The pressure that gives Na3In (I4/mmm) a chosen lattice parameter c

The aim is to find the pressure at which the lattice parameter c of Na3In (I4/mmm) reaches 9.640 Å, within 0.040 Å. Calculations with PBE in SIESTA answer this. Runs were possible only at the settings 0, 2, 4 and 6 GPa.

A first calculation at 0 GPa returns 9.970 Å. The value obtained so far is too high. Since pressure usually shortens the lattice parameters, the search moves to 4 GPa. This run gives 9.396 Å. Fitting a straight line to the last two runs points to about 2.3 GPa. We take 2 GPa as the nearest option. The result is 9.650 Å. The tolerance is met, and the search stops after three runs.

All runs are collected in the following table. They appear in the order in which they were carried out.

```
pressure (GPa)  c (Å)
0               9.970
4               9.396
2               9.650
```